To find the pressure that brings the density of TaVO5 (P2_1/m) to 6.062 g/cm³, within a tolerance of 0.030 g/cm³, a sequence of PBEsol calculations was run with VASP 6.6.1. In practice this question can only be addressed at 0, 5, 10 and 20 GPa, since these are the only settings at which runs are possible.

Starting at 0 GPa, one obtains 5.769 g/cm³.

The result so far was too low, and since pressure raises the density, the next run used 5 GPa, which gave 5.928 g/cm³.

On a linear estimate the target lies at about 9.2 GPa, and at 10 GPa, the nearest setting available, one obtains 6.067 g/cm³.

As this result falls within the tolerance around the target of 6.062 g/cm³, the search stopped at this point.